Aim: find which of 11 crystals of space group Cm reaches a maximum zone-centre phonon frequency without LO shift of 567.87 cm⁻¹, give or take 20.00 cm⁻¹. Method PET-OMAD-S, program UPET, one crystal at a time.

From earlier calculations I already have the volume per atom of each candidate:

```
candidate	volume per atom (Å³)
Y2Sc3AlN6	11.972
Al2GaSbAs2	24.753
Ge3Sn2Te4Se	27.512
Ge11C	20.711
Si4GeSn	22.463
Ge11Sn3	25.171
TaSi3Ge2C2	14.170
Zn3Cd3Te5S	29.273
Zn2Cd2Te3S	28.458
Al7As3P4	21.449
AlGaIn4P6	23.592
```

Among crystals of space group Cm, a larger volume per atom has mostly gone with a lower maximum zone-centre phonon frequency without LO shift in earlier results, so I let the volume per atom guide my choice.

The first crystal I calculate is Al7As3P4, with a maximum zone-centre phonon frequency without LO shift of 423.47 cm⁻¹. Too low, so next a crystal with a smaller volume per atom: TaSi3Ge2C2, at 14.170 Å³. It gives 940.84 cm⁻¹. A straight line through the last two results puts the target at a volume per atom of about 19.417 Å³. Of the candidates left, Ge11C is nearest (20.711 Å³), and it gives 576.64 cm⁻¹. This is the crystal sought. Search finished after three runs.